Setting the lattice parameter c of Si3C (P-4m2) by varying the pressure

Calculations with PET-OMAD-S in UPET are used to find a pressure for Si3C (P-4m2). At that setting, the lattice parameter c should equal 5.0133 Å within 0.0030 Å. Calculations are available only at the following settings: 0, 3, 6 and 9 GPa.

At 9 GPa, the starting point, the value is 4.9967 Å. The current value is too low. We recall that pressure usually shortens the lattice parameters. This points to 3 GPa as the next setting, and the calculation gives 5.0344 Å. The last two runs define a straight line. It meets the target at roughly 6.4 GPa. The closest setting available is 6 GPa, with a result of 5.0126 Å. This is within the tolerance. No further run is needed.

The following table summarises the runs. The order is that in which they were carried out.

| pressure (GPa) | c (Å) |
|---|---|
| 9 | 4.9967 |
| 3 | 5.0344 |
| 6 | 5.0126 |